Our aim is a density of 5.940 g/cm³ for MgCdGeSnO6 (R3), within 0.020 g/cm³, by choosing the biaxial strain in the (0001) plane. We find the right setting through PET-OMat-S calculations done with UPET 0.3.1. We are restricted here to a fixed set of settings, namely -3, -1.5, 0, +1.5 and +3 %.

We start with 0 % and obtain 6.170 g/cm³. The result is too high. Physics helps with the next choice here: stretching a crystal usually lowers its density. Following this, we move to +1.5 %, which gives 6.057 g/cm³. A straight line through the last two runs reaches the target at about +3.1 %. The nearest setting available is +3 %, which gives 5.946 g/cm³. This value is close enough to the target, so the search is finished.